### Selecting a candidate by band gap from crystals that contain aluminium

Question: which of 8 crystals that contain aluminium has a band gap of 3.97 eV, within 0.10 eV? The band gap is calculated for one candidate at a time with RPBE in VASP 6.6.1. Relaxation of the crystal structures had been carried out with PBE beforehand.

Already available for all candidates is the mean atomic mass, shown below.

| candidate | structure | mean atomic mass (u) |
|---|---|---|
| Ba2TaAlO6 | Fm-3m | 57.9 |
| AlIn2As2N | Imm2 | 70.1 |
| AlIn2AsP2 | Imm2 | 65.6 |
| BaZrAl2O6 | R32 | 37.9 |
| LaAlO3 | cubic perovskite | 42.8 |
| AlGaIn2Se6 | R3 | 80.0 |
| LuYAl6O12 | P1 | 30.9 |
| TiAl2 | Cmmm | 33.9 |

Within crystals that contain aluminium, the mean atomic mass and the band gap have tended to move in opposite directions: those with a higher mean atomic mass mostly have a smaller band gap. This informs the choice. The first candidate is AlGaIn2Se6, and its band gap comes out as 0.00 eV. Next, BaZrAl2O6, picked for its lower mean atomic mass of 37.9 u because the last value was too low. It returns 3.10 eV. Since the result falls short, LuYAl6O12 is chosen for its lower mean atomic mass of 30.9 u. Result: 4.03 eV. Since this crystal fits, the search stops after three runs.